The uniaxial stress of SiGe (Cm) depends on the strain along [100] under uniaxial stress. We seek the setting that gives 3.99 GPa, within 0.40 GPa, using calculations with PET-OMat-S in UPET. The search is restricted to the settings at which runs can be performed, namely -3, -1.5, +1.5 and +3 %.

A first calculation at −3 % gives a value of −4.38 GPa. Because more stretching needs more tensile stress, a result that is too low tells us on which side of the current setting to look. The next run uses +1.5 % and yields 2.07 GPa. Drawing a straight line through the two most recent points, we expect the target at roughly +2.8 %. The closest setting we can use is +3 %. It gives 4.02 GPa. The result is within the tolerance, so the target of 3.99 GPa is met and no further runs are needed.

The runs described above are collected in the following table, in the order in which they were carried out.

| strain (%) | uniaxial stress (GPa) |
|---|---|
| −3 | −4.38 |
| 1.5 | 2.07 |
| 3 | 4.02 |